Calculations with PET-OMat-S+D3(BJ) in UPET 0.3.1 were used to determine the share of As replaced by P at which AlGaIn2As4 (P-42m) attains a volume per atom of 24.09 Å³, within 0.10 Å³. Only the settings 0, 25, 50, 75 and 100 % are accessible in the present set of runs.

At 75 %, the initial calculation yields 23.39 Å³.

This is too low. Since one run does not show which direction to take, a second run was made at 25 %, giving 24.82 Å³.

The linear estimate from the last two runs is about 51 %. Choosing the nearest setting, 50 %, gives 24.09 Å³.

No further settings were tried, as this value falls within the tolerance. The search thus required three runs.